# Locating the thickness of a film with (100) faces that yields a desired mean nearest-neighbour distance for Si2CN4 (Aea2)

This section locates the thickness of a film with (100) faces at which the calculated mean nearest-neighbour distance of Si2CN4 (Aea2) equals 1.464 Å, within 0.001 Å. All runs use PBEsol in VASP 6.6.1. Only the settings 5.5, 8.3, 11 and 13.8 Å are admissible for the calculations.

The search begins at 8.3 Å, with a result of 1.478 Å. With the result above the target and only one point available, a run at 5.5 Å tests the direction. It returns 1.465 Å. This lies within the tolerance, and the search ends after two runs.